The share of Se replaced by Te is sought at which the band gap of ZrSeS (single layer) reaches 0.576 eV, within 0.030 eV. This is answered by calculations with PBEsol in Quantum ESPRESSO. The runs are limited to 0, 25, 50 and 75 %.

A first run at 75 % gives 0.000 eV. Too low a value was returned by the first run. That run had been made at an extreme setting. For this reason the remaining candidates all lie on one side, and 50 % is taken next. The result is 0.207 eV. The target is placed at about 5 % by a straight line through the last two runs. The run at 0 %, the nearest setting, gives 0.575 eV. The result is close enough to 0.576 eV, and the search is complete.